# Picking one of the crystals of space group P-43m by its density

Here the question is which crystal among 13 crystals of space group P-43m reaches a density of 11.298 g/cm³, within 0.300 g/cm³. We calculate the density candidate by candidate with SevenNet-0 in SevenNet.

To guide the choice, the table below lists the mean atomic mass of each candidate, which is already known.

```
candidate    mean atomic mass (u)
SiGe4Sn3                       84
CdNiAg3Se4                     90
InAu4Pd7                      137
Si5Ge3                         45
Zn3CdTe4                      102
Cd4Te3Se                      114
Zn3CdO4                        47
Li4Zn4AsP3                     38
CdNiCu3Se4                     75
Hf4Ni4Si3Pb                   103
Na3Li4AgS4                     28
Zn3Sb2P4                       63
TaCu3S4                        62
```

Earlier results for crystals of space group P-43m show that those with a higher mean atomic mass mostly have a higher density, and we use this to guide the choice of candidates.

As a first candidate we take Zn3CdO4, which gives 5.737 g/cm³. That falls short of the target, so we move to Cd4Te3Se, which has a higher mean atomic mass of 114 u. The calculation gives 5.447 g/cm³. The rule of thumb fails for Cd4Te3Se, whose result lies further from the target than before. The mean atomic mass alone does not settle the matter, and we carry on. Because the value is below the target, we look for a higher mean atomic mass and take InAu4Pd7 (137 u). Its result is 11.309 g/cm³. This crystal is therefore the one we were looking for, and the search ends here.